Among crystals of space group Immm, a crystal with a given band gap

Here 11 crystals of space group Immm are searched for a band gap of 0.982 eV, within 0.070 eV, with one candidate at a time calculated by RPBE in SIESTA 5.4.2.

The mean nearest-neighbour distance of each candidate is known from earlier calculations and is listed below.

| candidate | mean nearest-neighbour distance (Å) |
|---|---|
| HfTi4N5 | 2.149 |
| La3Ti2N3O4 | 2.176 |
| La3Si2N3O4 | 2.126 |
| HfTi3O8 | 1.984 |
| La3Ge2N3O4 | 2.176 |
| La3Sn2N3O4 | 2.248 |
| HfSi2SnO8 | 1.873 |
| Zr2HfTi2N5 | 2.223 |
| HfTi2N3 | 2.164 |
| HfSi2GeO8 | 1.858 |
| ZrSi2SnO8 | 1.876 |

Since earlier results for crystals of space group Immm show a larger mean nearest-neighbour distance mostly going with a smaller band gap, the candidates are chosen accordingly.

For HfTi3O8, the first candidate, the result is 1.901 eV.

With the result above the target, HfTi2N3 is chosen for its larger mean nearest-neighbour distance of 2.164 Å. It gives 0.000 eV.

Too low a result calls for a smaller mean nearest-neighbour distance, and La3Si2N3O4, with 2.126 Å, gives 0.995 eV.

The crystal thus meets the target within the tolerance, and the search ended.